### How to set the pressure so that Si3C2 (Imm2) reaches a chosen lattice parameter c

To find the pressure that brings the lattice parameter c of Si3C2 (Imm2) to 28.458 Å (within 0.070 Å), I ran a series of PET-MAD-S 1.6 calculations with UPET. Only the following settings are available for the runs: 0, 5, 10, 15 and 20 GPa.

At 0 GPa the result is 30.316 Å. At this point the result is too high. The physics helps here: pressure usually shortens the lattice parameters. So 5 GPa is the sensible next step, and it returns 28.937 Å. The direction was right, but the change was too small. Going further, to 10 GPa, gives 28.687 Å. From the last two results, a straight line hits the target at roughly 14.6 GPa. The nearest setting, 15 GPa, gives 28.488 Å. The result is within the tolerance around the target, which ends the search after four runs.